# Which of the films that contain lutetium has the wanted density of states near the Fermi level?

We search 14 films that contain lutetium for a crystal whose density of states near the Fermi level is 1.18 states/eV per atom to within 0.05 states/eV per atom. Each candidate is calculated separately with PBEsol, using VASP. The mean nearest-neighbour distance of each candidate is known from earlier calculations and is listed in the table below.

```
candidate	crystal structure	film	mean nearest-neighbour distance (Å)
Lu2ZrB6(11-20)	–	10 Å, Zr at the surface	2.03
LuS(110)	rock salt	7.5 Å	2.61
LuSc2S3(110)	–	11 Å, Lu at the surface	2.56
LuInCu2(110)	Heusler	9.1 Å	2.74
Lu2Mg3Sc(11-20)	–	10 Å, Sc at the surface	3.14
LuTe(10-10)	NiAs type	10.4 Å	2.92
Lu3Pb2Se5(110)	–	10 Å, Pb at the surface	2.78
LuSc2N3(10-10)	P-3m1	11.2 Å	2.12
LuSe(110)	rock salt	7.8 Å	2.74
LuB2(11-20)	–	10 Å, Lu at the surface	2.03
LuYAgOs(110)	F-43m	7.2 Å	2.87
LuYPCl(11-20)	R3m	7.8 Å	2.66
BaLu2Zr(11-20)	P-6m2	3.5 Å	3.23
LuZrHf2(11-20)	P-6m2	8.1 Å	3.03
```

Among films that contain lutetium, a larger mean nearest-neighbour distance has mostly gone with a higher density of states near the Fermi level in earlier results. This guides which candidate to try next.

First, Lu2ZrB6(11-20) is calculated, with a result of 0.43 states/eV per atom.

Because the last result is too low, the next choice is LuS(110), a crystal with a larger mean nearest-neighbour distance (2.61 Å). It gives 0.44 states/eV per atom.

Since the result is below the target, the next candidate should have a larger mean nearest-neighbour distance. We choose Lu2Mg3Sc(11-20) (3.14 Å), which gives 1.59 states/eV per atom.

We next take LuTe(10-10), whose mean nearest-neighbour distance of 2.92 Å is closest to the linear estimate of 2.95 Å from the last two results. It gives 0.56 states/eV per atom.

From a straight line through the two most recent results, the target corresponds to a mean nearest-neighbour distance of about 3.05 Å. The closest remaining crystal is LuZrHf2(11-20) (3.03 Å), with a result of 1.18 states/eV per atom.

With this result inside the tolerance, the search stops here, after five runs.